### Matching a desired minimum direct gap across crystals of four elements

The question here is which of 12 crystals of four elements has a minimum direct gap of 1.102 eV, within 0.100 eV, with the minimum direct gap calculated for one candidate at a time at the r2SCAN level in VASP. The structures had been optimised beforehand with PBEsol, a different method from that of the present calculations. The following table records the mean atomic mass, already known for every candidate.

```
candidate	structure	mean atomic mass (u)
Al2Ga5InN8	I-4m2	39.34
YAl2InN4	Cm	39.21
K2NaScF6	Fm-3m	26.01
Be3Cd3SeS5	P3m1	50.29
AlCuSb2P2	C2	66.00
Mg2ZnCdO4	P4/mmm	36.30
InSbOF5	C2/m	43.45
Rb2BrClO6	Cm	38.23
SrCaTi2O6	Fm-3m	31.94
SrZrAl2O6	R32	32.88
Li2La2Ti3O10	I4/mmm	35.02
Al3InAs2P2	R3m	50.94
```

Among crystals of four elements, earlier results indicate that a higher mean atomic mass mostly goes together with a smaller minimum direct gap, which served as a guide in selecting the next candidate.

YAl2InN4 is taken as the first candidate and yields 2.418 eV. The value lies above the target, which points to a candidate whose mean atomic mass is higher. For Be3Cd3SeS5, with 50.29 u, the result is 2.186 eV. Because the last value is too high, Al3InAs2P2 is chosen next for its higher mean atomic mass of 50.94 u, yielding 2.284 eV. The result for Al3InAs2P2 has moved away from the target, contrary to the rule of thumb, so the mean atomic mass is evidently not all that matters. Because the last value is too high, AlCuSb2P2 is chosen next for its higher mean atomic mass of 66.00 u, yielding 1.096 eV. The crystal thus satisfies the requirement, and the search concluded after four runs.